## Finding the strain along [0001] under uniaxial stress that gives Mg4ZnHgAs4 (P3m1) a chosen volume per atom

Goal: a volume per atom of 20.18 Å³ for Mg4ZnHgAs4 (P3m1), within 0.02 Å³, by choosing the strain along [0001] under uniaxial stress. Method: PBEsol, run in GPAW. Runs are available only at -4.5, -3, -1.5 and 0 %.

The first run, at 0 %, gives 20.64 Å³.
So far the value is too high. We know that stretching a crystal usually gives it more volume. The search therefore moves to -1.5 %. The result is 20.47 Å³.
Fitting a straight line to the last two runs gives about -4.1 %. So the next run is at -4.5 %. It gives 20.17 Å³.
That result is close enough to the target of 20.18 Å³. The search stops here.

For reference, the next table gathers all of these runs in the order in which they were done.

\begin{tabular}{lr}
\hline
strain (\%) & volume per atom (Å³) \\
\hline
0 & 20.64 \\
-1.5 & 20.47 \\
-4.5 & 20.17 \\
\hline
\end{tabular}